Looking through crystals of three elements for a given mean nearest-neighbour distance

I want to find which of 13 crystals of three elements has a mean nearest-neighbour distance of 2.026 Å, within 0.030 Å. I calculate the mean nearest-neighbour distance one candidate at a time with PBE+U in SIESTA.

I already have the mean atomic mass for all candidates, as follows.

| candidate | structure | mean atomic mass (u) |
|---|---|---|
| Li8SnO6 | R-3 | 18.0 |
| NaCoO2 | R-3m | 28.5 |
| CuScO2 | R-3m | 35.1 |
| NiCO3 | R-3c | 23.7 |
| InCuO2 | R-3m | 52.6 |
| TaAlO4 | P-4m2 | 45.3 |
| TiSi2O6 | C222 | 22.2 |
| MnHO2 | P2_1/c | 22.0 |
| Rb3CrF6 | I4/mmm | 42.2 |
| LiMnF4 | I4_1/amd | 23.0 |
| BiVO4 | I4_1/a | 54.0 |
| ZrHfO4 | I-4m2 | 55.6 |
| Ta3VS10 | Amm2 | 65.3 |

I rely on a trend seen in earlier results for crystals of three elements: those with a higher mean atomic mass mostly have a larger mean nearest-neighbour distance.

The first candidate is MnHO2, and its mean nearest-neighbour distance comes out as 1.380 Å.

The result is too low. Next is Ta3VS10, whose mean atomic mass is higher at 65.3 u, and it gives 2.251 Å.

Going by a straight line through the last two results, the target lies near a mean atomic mass of 54.1 u. The closest remaining candidate is BiVO4, at 54.0 u, which gives 1.873 Å.

The last two results define a straight line that reaches the target at a mean atomic mass of about 58.6 u. Of the candidates not yet calculated, ZrHfO4 (55.6 u) is closest, and its result is 2.080 Å.

The search did not reach 2.026 Å. Based on what I have computed and on the rule behind the search, the mean atomic mass should be somewhere between 54.0 u and 55.6 u. None of the untested candidates lies in that range. My closest result is 2.080 Å, which I obtained for ZrHfO4.